One candidate at a time, the degree of spin polarisation near the Fermi level of 10 crystals that contain tin is calculated with revTPSS in VASP until one comes to 54.8 %, within 2.0 %. Structure relaxation was done separately, with PBE, before these calculations. The following table gives the known mean atomic mass of every candidate.

| candidate | structure | mean atomic mass (u) |
|---|---|---|
| FeCo2SnC | P4/mmm | 60.89 |
| Sc3Mn3Sn2 | P-6m2 | 67.14 |
| VInSnC | P3m1 | 74.12 |
| Cr3Fe3Sn2 | P-6m2 | 70.12 |
| Ta3Mn3Sn2 | P-6m2 | 118.14 |
| MnFe5Ge2Sn2 | Cm | 71.68 |
| CaRu2SnO6 | R32 | 45.69 |
| Ba2RuSnO6 | P4/mmm | 59.04 |
| CoCu2Sn | P4/mmm | 76.18 |
| Zr3Mn3Sn2 | P-6m2 | 84.49 |

The choice follows a trend seen in earlier results for crystals that contain tin: where the mean atomic mass is higher, the degree of spin polarisation near the Fermi level is mostly lower.

1. Run 1 is FeCo2SnC. Its degree of spin polarisation near the Fermi level is 11.7 %.
2. To bring the value up, CaRu2SnO6 is taken next, with a lower mean atomic mass of 45.69 u. It gives 53.7 %.

This is the crystal sought, and the search ends.